C (diamond): lattice parameter a against share of C replaced by Ge

This search varies the share of C replaced by Ge for C (diamond). The target is a lattice parameter a of 3.9035 Å, give or take 0.1000 Å. The calculations use GFN1-xTB in tblite. The settings available for runs are 0, 12.5, 50, 75 and 100 %, and no others.

The search begins with a run at 75 %, which gives 5.2685 Å. Too high so far. To find the direction, we try 100 %. The result is 5.7993 Å.

A straight line through the two latest points suggests 11 %. Running at 12.5 %, as close as the settings allow, gives 3.8500 Å. This is within the tolerance of the target, 3.9035 Å. The search ends here, after three runs.